### Finding the share of F replaced by Cl that gives LiF (rock salt) a target lattice parameter a

We want to find the share of F replaced by Cl at which LiF (rock salt) has a lattice parameter a of 5.083 Å, to within 0.050 Å, using PET-OMAD-S in UPET. Because runs can only be done at 0, 25, 50, 75 and 100 %, the question has to be settled at one of these settings.

The search begins at 25 %, where the value is 4.391 Å.

Because the result is too low and the trend is not yet known, a second calculation follows at 50 %, with 4.669 Å.

The value changed the right way but fell short, so we push on to 75 %, which yields 4.884 Å.

The linear estimate from the last two runs is about 98 %. The closest setting we can use is 100 %, which yields 5.064 Å.

This lies within the tolerance of the target, so the search ends here, after four runs.